### Tuning the mean nearest-neighbour distance of Pd3Pt3Si2Ge (P-62m) by biaxial strain in the (0001) plane

Pd3Pt3Si2Ge (P-62m): which biaxial strain in the (0001) plane gives a mean nearest-neighbour distance of 2.4657 Å, to within 0.0020 Å? Calculations with r2SCAN in GPAW 26.7.0 should answer this. We are restricted to 0, +1.2, +2.4 and +3.6 %. Any other setting cannot be run.

At 0 % the result is 2.4513 Å. The result is too low, and stretching a crystal usually moves its atoms apart. Moved to +2.4 % accordingly, which gives 2.4768 Å. The last two runs, joined by a straight line, meet the target at roughly +1.4 %. Using +1.2 %, the nearest available, gives 2.4662 Å. This is close enough to 2.4657 Å, so the search ends here, after three runs.